This entry seeks the biaxial strain in the (001) plane at which Rb2GeS3 (C2/m) has a density of 2.895 g/cm³. A deviation of 0.009 g/cm³ is accepted. The runs use AM05 in SIESTA 5.4.2. The permitted settings are 0, +1.5, +3 and +4.5 %. Runs at other settings are not possible.

Run one is at +3 %. It gives 2.839 g/cm³.

The value so far is too low. It is known that stretching a crystal usually lowers its density. The next setting is chosen on the side this points to. That setting is 0 %. It gives 2.959 g/cm³.

The last two runs define a straight line. It meets the target at about +1.6 %. At +1.5 %, the nearest setting, the value is 2.898 g/cm³.

This value counts as a match for the target of 2.895 g/cm³. The search ends here.